For ScAlO3 (R-3c), we seek the pressure that brings the lattice parameter a to 5.0114 Å, allowing a deviation of 0.0060 Å. The values come from unnamed-code calculations with PBEsol. Calculations are available at 0, 5, 10, 15 and 20 GPa and at no other settings.

At 10 GPa, the starting point, the result is 5.0585 Å. So far the result is too high. It is known that pressure usually shortens the lattice parameters, and this points the search toward 15 GPa. The value there is 5.0321 Å. Drawing a straight line through the two latest points, one expects the target at roughly 18.9 GPa. At 20 GPa, the nearest setting available, the calculation gives 5.0076 Å. That is close enough to the target of 5.0114 Å, so no further run is needed.